The question is at which pressure the minimum direct gap of MgHgTe2 (I-42d) reaches 0.722 eV, within 0.010 eV. I answered it with calculations using LDA in GPAW 26.7.0. Structures came from an earlier relaxation with r2SCAN. Keep in mind that calculations could only be done for 0, 1, 2 and 3 GPa.

I began at 0 GPa and got 0.573 eV. With the first run at the end of the range already too low, the search could only move one way. Running 1 GPa gave 0.651 eV. Linearly, the last two runs point to about 1.9 GPa. I used 2 GPa, the nearest setting, and got 0.725 eV. Close enough: the result is within tolerance, and three runs were needed in total.

If you want to check the numbers, every run is in the table below, in the order of the steps above.

| pressure (GPa) | minimum direct gap (eV) |
|---|---|
| 0 | 0.573 |
| 1 | 0.651 |
| 2 | 0.725 |